## Finding the thickness of a film with (10-10) faces that gives MnSb (NiAs type) the wanted net spin moment per atom

Let's find, for MnSb (NiAs type), the thickness of a film with (10-10) faces at which the net spin moment per atom is 1.77 μB, allowing 0.01 μB either way. The calculations are done with PBEsol in GPAW 26.7.0. One thing to keep in mind is that the structures were relaxed beforehand with a different method, PBE. Our options for the calculation are 3.5, 7.1, 10.6 and 14.2 Å. Any answer has to be one of these.

Our first run is at 14.2 Å, and it returns 1.65 μB. Because the first run used an extreme setting and undershot, every remaining candidate lies on the same side. Next up is 10.6 Å, and it comes out at 1.67 μB. We moved toward the target but fell short. Continuing in the same direction to 7.1 Å gives 1.73 μB. Since the step was in the right direction but too small, 3.5 Å is next, and it gives 1.77 μB. That is within the tolerance, so we stop.